Using CHGNet 0.3.0 in the chgnet package, I searched for the share of Ge replaced by Si at which the calculated volume per atom of Ge (diamond) equals 20.3 Å³ to within 0.2 Å³. Calculations can be carried out only at the following settings: 0, 12.5, 50, 75 and 100 %.

The initial calculation at 50 % resulted in 22.1 Å³. With the result above the target and no direction yet known, I tried 12.5 % next, which gave 23.4 Å³.

The value moved away from the target. I therefore reversed direction and ran at 75 %, obtaining 21.2 Å³. The result approached the target but did not reach it. Going on to 100 % gave 20.4 Å³. With this value inside the tolerance, I stopped the search after four runs in total.